Finding the pressure at which Co2NiSi6 (Immm) reaches a chosen density

Calculations with PBE in SIESTA 5.4.2 are used to find out which pressure brings the density of Co2NiSi6 (Immm) to 5.35 g/cm³, to within 0.02 g/cm³. Calculations can only be carried out at the following settings: 0, 5, 10, 15 and 20 GPa.

The value at 0 GPa, the first setting tried, is 4.87 g/cm³. The current result is too low. From physics it is known that pressure raises the density. Following this, the next run used 10 GPa and gave 5.14 g/cm³. Drawing a straight line through the last two results puts the target at about 17.8 GPa. The closest available setting is 20 GPa, and there the value is 5.36 g/cm³. With this value inside the tolerance, the search is finished.